Which of the crystals that contain zirconium meets a band gap target

The search covers 12 crystals that contain zirconium. Sought: a band gap of 6.23 eV within 0.20 eV, calculated with HSE06+D3(BJ) in the unnamed code, one candidate per run. Before these calculations, each structure was relaxed with PBEsol.

Candidates with their known mean atomic mass:

| candidate | structure | mean atomic mass (u) |
|---|---|---|
| Ba2ZrTiO6 | Fm-3m | 50.97 |
| Sr2ZrSnO6 | Fm-3m | 48.12 |
| BaSrZrTiO6 | F-43m | 46.00 |
| ZrHfO4 | P-42_1m | 55.62 |
| Zr4Bi4C | I4/mmm | 134.76 |
| ZrHfSi2O8 | I-4 | 37.82 |
| ZrHfGe2O8 | I-4 | 45.25 |
| Sr2ZrTiO6 | Fm-3m | 41.03 |
| Zr4Sb4C | I4/mmm | 95.99 |
| Zr4As4C | I4/mmm | 75.18 |
| ZrHfSiGeO8 | I-4 | 41.54 |
| ZrSnO4 | Cmmm | 45.66 |

Earlier results for crystals that contain zirconium show that a higher mean atomic mass mostly goes with a smaller band gap. This guides the choice of the next candidate.

For Zr4As4C, calculated first, the result is 0.00 eV. Since the value is below the target, ZrHfSi2O8 follows, with its lower mean atomic mass of 37.82 u. It gives 6.16 eV. That matches the target within tolerance. The search ends with this crystal.